Among 10 crystals that contain carbon, the one with an effective hole mass of 0.497 mₑ, within 0.060 mₑ, was sought by calculating one candidate after another with r2SCAN in the unnamed code.

Previous calculations supply the band gap for all candidates, listed in the table that follows.

```
candidate             band gap (eV)
MgBeC (half-Heusler)          1.284
Si3CO8 (C2)                   6.747
SiC (zinc blende)             1.713
TiC (P6_3mc)                  0.336
MgCN2 (R-3m)                  4.292
TiSiC2 (Cm)                   1.223
CsCN (Amm2)                   4.705
CuSeCN (P6_3mc)               2.165
CaMgC4 (Cmmm)                 2.277
ScAuC (P6_3mc)                0.481
```

For crystals that contain carbon, previous results indicate that the effective hole mass is mostly larger when the band gap is larger, and the search made use of this.

The first calculation, for CuSeCN, gives an effective hole mass of 0.581 mₑ. Being too high, the result leads to MgBeC, a candidate with a smaller band gap of 1.284 eV. Its calculation gives 0.406 mₑ. Drawing a straight line through the last two points gives a band gap of roughly 1.742 eV for the target, and the nearest remaining candidate, SiC (1.713 eV), yields 0.477 mₑ. This crystal meets the target within the tolerance and ends the search.